Matching a target static permittivity within crystals of space group C2

We ask which of 10 crystals of space group C2 has a static permittivity of 10.9, within 0.3, and calculate the static permittivity one candidate at a time with PBE in VASP 6.6.1.

Earlier calculations give the band gap of each candidate, as the table lists.

| candidate | band gap (eV) |
|---|---|
| Si3SnO8 | 3.45 |
| ScInSi2O7 | 3.48 |
| Si3GeO8 | 4.65 |
| MgSi2SnO7 | 3.30 |
| Mg2Se3C2O3 | 2.13 |
| Al2B3P5 | 1.03 |
| Y2TaNbO8 | 3.72 |
| AlGaN2O8 | 4.20 |
| SiGe3O8 | 3.60 |
| SiO2 | 5.64 |

Earlier results for crystals of space group C2 show that those with a larger band gap mostly have a lower static permittivity. This guides the choice of candidates.

For MgSi2SnO7, the first candidate, we obtain a static permittivity of 9.9.

The value falls short, so we move to Mg2Se3C2O3, with a smaller band gap of 2.13 eV. It returns 7.9.

With Mg2Se3C2O3, the value moves away from the target despite the rule of thumb. The band gap is thus not the only factor, and we go on. Since the value lies below the target, we choose a smaller band gap and calculate Al2B3P5 (1.03 eV), which gives 11.0.

The search ends with Al2B3P5, at 11.0, after three runs.